Tuning the band gap of H5C9Cl (P-1) by pressure

Runs with rev-vdW-DF2 in VASP search for the pressure that brings the band gap of H5C9Cl (P-1) to 0.66 eV, within 0.02 eV. Before these calculations, all structures had been relaxed with r2SCAN+D3(BJ). Runs are possible only at 0, 2, 4 and 6 GPa.

At 0 GPa, the first result is 1.13 eV.

Already at an end of the range, the first run gave a value that is too high. That leaves settings on one side only. Next is 2 GPa, which gives 0.99 eV.

From the last two runs, a linear estimate gives roughly 6.7 GPa. 6 GPa is the nearest setting on offer, and it yields 0.67 eV.

This lies within the tolerance. Done in three runs.